The task was to find which of 11 crystals that contain strontium has a band gap of 3.58 eV, within 0.20 eV. The band gap was calculated for one candidate at a time with r2SCAN+SOC in the unnamed plane-wave code.

For all candidates, the mean atomic mass was available beforehand, as listed below.

```
candidate,structure,mean atomic mass (u)
Sr2SnSbP2,P4mm,80
SrBi2O6,P-31m,67
SrO2,I4/mmm,40
SrAl2,cubic Laves,47
Sr2LiReO6,Fm-3m,46
SrAlGe,P-6m2,62
SrTaO3,cubic perovskite,63
SrRh2,cubic Laves,98
Ba2Na3SrP3,Amm2,58
BaSrHfSnO6,Pmmm,62
Sr2ZrSnO6,Fm-3m,48
```

Earlier results for crystals that contain strontium showed that those with a higher mean atomic mass mostly had a smaller band gap. This trend was used to choose the next candidate.

The search started with SrRh2, which gave 0.00 eV. Too low. The next candidate, SrBi2O6, had a lower mean atomic mass (67 u) and gave 1.81 eV. The value was below the target. SrAl2 followed, with a lower mean atomic mass of 47 u, and yielded 0.00 eV. SrAl2 did not follow the rule of thumb: its result moved away from the target. The mean atomic mass alone was therefore not decisive, and further candidates were calculated. Since the value fell short of the target, SrO2 was chosen for its lower mean atomic mass of 40 u. The result was 3.47 eV. The requirement was met, and no further crystals were examined.